Goal: a density of 6.138 g/cm³ for SnSe2 (CdI2 type), within 0.010 g/cm³, by varying the biaxial strain in the (0001) plane. All runs use PBE+D3(BJ) in GPAW. Each run must use one of the following settings: -2, -1, 0, +1 and +2 %.

Run 1 at 0 %: 6.013 g/cm³.

With the value too low, the search moves toward −2 % because stretching a crystal usually lowers its density. That run gives 6.135 g/cm³.

This meets the target 6.138 g/cm³ within the tolerance. The search ends here, after two runs.